Among 12 point defects in crystals that contain nitrogen, I search for a substitution energy of 2.612 eV within 0.200 eV, using LDA in the unnamed code for one candidate after another.

From earlier calculations, I already have the change in volume per atom for every candidate:

```
candidate  crystal structure                                                              defect  change in volume (%)
Al2Ga2PN3                 Pm                                           O-doped, cell of 32 atoms                   1.3
Al2Ga4PN5               P3m1                                          Zn-doped, cell of 48 atoms                   0.0
Sc3In2N5                R-3m                                          Al-doped, cell of 30 atoms                  −2.3
Sc2InN3                P-3m1  Pb-doped, +3% biaxial strain in the (0001) plane, cell of 24 atoms                   1.6
Ti6C5N                  C2/m                                           S-doped, cell of 36 atoms                   2.6
InN                 wurtzite                                          Hg-doped, cell of 36 atoms                   0.5
H4NF                  P6_3mc                                          Si-doped, cell of 36 atoms                   9.0
YSc2In2N5               Imm2                                           O-doped, cell of 30 atoms                   0.0
TaCr3CN3                P3m1                                          Si-doped, cell of 32 atoms                   3.3
Ga2InN3                 P3m1                                          Pb-doped, cell of 36 atoms                   1.0
Sc3InN4                 Cmmm                                           O-doped, cell of 32 atoms                  −0.3
Ta2NbN3                  R32                                           V-doped, cell of 24 atoms                  −1.6
```

Among point defects in crystals that contain nitrogen, those with a larger change in volume per atom have mostly shown a higher substitution energy in earlier results. I relied on this when selecting candidates.

My first calculation is for Pb-doped Sc2InN3 and gives 2.405 eV. The last result falls short, so I turn to S-doped Ti6C5N, whose change in volume per atom of 2.6 % is larger. This gives −0.299 eV. Contrary to the rule of thumb, S-doped Ti6C5N took the value further from the target. The change in volume per atom clearly does not decide everything, and I go on. Since the value is below the target, I choose Si-doped TaCr3CN3, whose change in volume per atom is larger at 3.3 %. Its result is 2.536 eV. So this crystal is the one I was looking for, found after three runs.